**Finding a crystal with a target minimum direct gap among crystals that contain silicon**

Our target is a minimum direct gap of 5.693 eV, with a tolerance of 0.200 eV, somewhere among 11 crystals that contain silicon. We calculate the candidates one by one with PBEsol in Quantum ESPRESSO 7.5. The relaxation of the structures was carried out with r2SCAN, before the calculations reported here.

The following table gives the known mean atomic mass of each candidate.

| candidate | structure | mean atomic mass (u) |
|---|---|---|
| SiO2 | P6_222 | 20.0 |
| HfSiO4 | I4_1md | 45.1 |
| ZrSiC2 | P3m1 | 35.8 |
| SiGe3 | R3m | 61.5 |
| SiO2 | C222_1 | 20.0 |
| In2SiGeO7 | Cm | 40.2 |
| MgSiSnO5 | Amm2 | 31.4 |
| K2SiF6 | Fm-3m | 24.5 |
| SiGeSnS6 | Cc | 45.8 |
| SiC | P6_3mc | 20.0 |
| HfSiC2 | P3m1 | 57.6 |

For crystals that contain silicon, earlier results suggest that the minimum direct gap is mostly smaller when the mean atomic mass is higher. The choice of candidates follows this trend. The search begins with In2SiGeO7, whose minimum direct gap is 2.474 eV. Since the value is too low, we pick SiO2 (P6_222), whose mean atomic mass is lower at 20.0 u. The calculation gives 5.833 eV. Since this matches 5.693 eV within the tolerance, the search ends with this crystal.